For Al8C3N4 (R-3m), the pressure was sought at which the calculated density equals 3.20 g/cm³ within 0.02 g/cm³. All runs used PBEsol in Quantum ESPRESSO. Runs are restricted to 0, 2.5, 5 and 10 GPa.

Starting at 0 GPa, the calculation yields 3.09 g/cm³. Given that pressure raises the density, and that the value so far is too low, the next setting is 2.5 GPa. It gives 3.13 g/cm³.

From a straight line through the two most recent results, the target should be met at roughly 6.9 GPa. At 5 GPa, the nearest available setting, the result is 3.17 g/cm³. Still short of the target, the search continues further on at 10 GPa, where the result is 3.25 g/cm³. The settings 5 GPa and 10 GPa are neighbours among those available, and the target of 3.20 g/cm³ lies between their results. Neither result is within the tolerance, however. The closer of the two is 5 GPa, with 3.17 g/cm³, and a straight line between the two results reaches 3.20 g/cm³ at about 6.9 GPa.